# Selecting from films with (010) faces by ionisation energy

Here the question is which of 12 films with (010) faces reaches an ionisation energy of 6.7 eV, within 0.1 eV. The candidates are calculated with PBEsol in VASP, one at a time. Each candidate's band gap has been calculated before, and the values are summarised below.

| candidate | crystal structure | film | band gap (eV) |
|---|---|---|---|
| Ge4SnTe3Se2(010) | Cm | 8.2 Å | 0.5 |
| Al4SbAs3(010) | Cm | 4.1 Å | 1.7 |
| SrSiN2(010) | P2_1/c | 10.9 Å | 2.1 |
| MgCd2Te2Se(010) | Cm | 11.2 Å | 1.7 |
| AlIn4Sb3As2(010) | Cm | 8.9 Å | 0.9 |
| ZrO2(010) | P2_1/c | 5.2 Å | 2.2 |
| Ga3SbAs2(010) | Imm2 | 18.6 Å | 0.5 |
| InAlN2(010) | Pna2_1 | 6.6 Å | 1.3 |
| Zn4SeS3(010) | Cm | 9.6 Å | 2.4 |
| GeTe2O6(010) | P2_1/c | 10.3 Å | 2.5 |
| ZrTiO4(010) | P2/c | 5.1 Å | 3.7 |
| MgZn2Te2Se(010) | Imm2 | 6.4 Å | 1.4 |

Since earlier results for films with (010) faces show that a larger band gap mostly goes with a higher ionisation energy, we can use the band gap to guide the choice.

1. The first candidate is ZrTiO4(010), with an ionisation energy of 8.1 eV.
2. This is above the target. A smaller band gap should help. GeTe2O6(010) has a band gap of 2.5 eV, and its result is 6.9 eV.
3. A straight line through the last two results puts the target at a band gap of about 2.3 eV. Of the remaining candidates, ZrO2(010) comes nearest, with 2.2 eV, and gives 3.8 eV.
4. Joining the last two results with a straight line points to a band gap near 2.5 eV. The closest remaining candidate is Zn4SeS3(010), at 2.4 eV, which yields 6.0 eV.

After four runs, it is worth taking stock. The rule behind the search, together with the values computed so far, places the wanted band gap between 2.4 eV and 2.5 eV. None of the candidates left to try has a value in that interval, so the search stops at this point. Of the crystals computed, GeTe2O6(010) came closest, at 6.9 eV.